The task is to pick, from 11 crystals that contain cobalt, a crystal whose elastic constant C44 is 132.60 GPa, within 3.00 GPa. The elastic constant C44 is computed with PBE in the unnamed code, one candidate after another.

For each candidate we already have the volume per atom from earlier calculations:

```
candidate    structure  volume per atom (Å³)
La2FeCoSi2       P-4m2                 20.03
Al2CoCu        Heusler                 12.43
MnCoNi6         P4/mmm                 11.18
FeCo3       Cu3Au type                 11.15
TiMnCo2        Heusler                 12.46
Mn2CoSi          F-43m                 11.08
GaFe2Co         P4/mmm                 12.03
MnCo         CsCl type                 11.61
Al2FeCo        Heusler                 11.69
V2MnCoSb2          R3m                 16.41
MgCoO3             R-3                  9.63
```

Earlier results show that, for crystals that contain cobalt, those with a larger volume per atom mostly have a lower elastic constant C44. The choice of candidates follows this.

The first candidate, V2MnCoSb2, gives 70.27 GPa.

Too low, so the next choice is MnCo, whose volume per atom is smaller at 11.61 Å³. The result is 131.89 GPa.

So this is the one, and the search ends after two runs.